### Target median optical transition energy of TeO2 (P4_12_12) and the corresponding biaxial strain in the (001) plane

This memo sets out a search for the biaxial strain in the (001) plane giving TeO2 (P4_12_12) a median optical transition energy of 7.86 eV within 0.01 eV, using HSE06 calculations in VASP 6.6.1. The settings that can be calculated are 0, +1, +2 and +3 %. Values in between cannot be run.

The first run, at +2 %, gives 7.81 eV. The value is below the target. With only one point the direction is unknown, so we tried +1 %, which gives 7.86 eV. That is within tolerance. The required setting is +1 %, giving 7.86 eV against a target of 7.86 eV, found in two runs.